Among 10 crystals that contain molybdenum, we want one whose elastic constant C33 is 805 GPa, within 10 GPa. The elastic constant C33 comes from PBEsol calculations in the unnamed code, one crystal at a time.

Here is the formation energy for each candidate, taken from earlier calculations.

| candidate | structure | formation energy (eV/atom) |
|---|---|---|
| Zr3Mo2 | R-3m | −0.0318 |
| Rh5Mo | P-62m | −0.1757 |
| NbMoN2 | P6_3/mmc | −0.9421 |
| Ta2VMoC2 | P3m1 | −0.4993 |
| CoMoSi4 | P4/mmm | −0.4211 |
| Ti3Mo3P4C2 | P-3m1 | −0.6862 |
| TaMo2 | P4/mmm | −0.1546 |
| Ta2NbMo3 | P4/mmm | −0.1730 |
| Ti2GaMo | P4/mmm | −0.4189 |
| MoB2 | P6/mmm | −0.3428 |

Among crystals that contain molybdenum, the elastic constant C33 is mostly lower where the formation energy is higher. This is known from earlier results. We choose candidates with it in mind.

1. The search begins with Ta2NbMo3, which gives 418 GPa.
2. This falls short. We try NbMoN2, with a lower formation energy of −0.9421 eV/atom. It gives 809 GPa.

This matches the target of 805 GPa. The search ends here.